Share of W replaced by Nb as a control on the lattice parameter b of Ta3W5 (Pmmm)

Using PBEsol in GPAW, we look for the share of W replaced by Nb that brings the lattice parameter b of Ta3W5 (Pmmm) to 4.5050 Å, allowing a tolerance of 0.0040 Å. Calculations are available only at the following settings: 0, 20, 60, 80 and 100 %.

Starting at 80 %, the result is 4.6121 Å. The value lies above the target. Since one run alone cannot show the direction, we try 100 % next and obtain 4.6187 Å. The direction of that step was wrong. Trying 60 % on the other side instead, the result is 4.5820 Å. The last step went in the right direction but not far enough, so the next run goes further, to 20 %. It gives 4.5187 Å. The direction was correct, though the step was not large enough. At 0 %, further on, the value is 4.5076 Å. That result is close enough to the target, so no further runs are needed. In total the search took five runs.